Which of 14 crystals that contain hydrogen comes to an effective electron mass of 1.6 mₑ, within 0.2 mₑ? Calculations with HSE06+D3 in VASP, made one candidate at a time, answer this.

Earlier calculations give the minimum direct gap for every candidate, as shown below.

| candidate | minimum direct gap (eV) |
|---|---|
| PH2SeC8F3 (P-1) | 2.3 |
| H4CSN2 (P-42_1m) | 5.2 |
| MoH3F3 (R3m) | 4.7 |
| SnH9C3Br (P2_1/m) | 5.7 |
| PTeH2C8F3 (P-1) | 1.8 |
| SiH9C3Cl (P2_1/m) | 7.2 |
| H4C8N (P-1) | 2.3 |
| HC4NCl (P-1) | 2.4 |
| H4SeCN2 (Pmc2_1) | 4.0 |
| TeH27C17 (P-1) | 3.0 |
| H3CF (P2_1/c) | 9.0 |
| H5SeC9ClO (P-1) | 1.9 |
| H27C17S (P-1) | 3.6 |
| H4CSN2 (Pnma) | 4.7 |

In earlier results for crystals that contain hydrogen, those with a larger minimum direct gap mostly had a smaller effective electron mass. I relied on this when choosing the next candidate.

I began with HC4NCl, which gave 5.9 mₑ.

With the result too high, a larger minimum direct gap was called for, and H3CF (9.0 eV) came next, giving 1.1 mₑ.

As the result was below the target, the next candidate needed a smaller minimum direct gap. SiH9C3Cl, with 7.2 eV, gave 0.5 mₑ.

Against expectation, SiH9C3Cl moved the value away from the target, and the minimum direct gap is therefore not the whole story. With the result too low, a smaller minimum direct gap was called for, and SnH9C3Br (5.7 eV) came next, giving 0.6 mₑ.

The value was too low. MoH3F3 has a smaller minimum direct gap (4.7 eV) and gave 2.6 mₑ.

I estimated the required minimum direct gap at about 5.2 eV with a straight line through the last two points. H4CSN2 (P-42_1m), at 5.2 eV, was the closest match left and gave 1.7 mₑ.

This crystal is the one that was sought, and the search ended after six runs.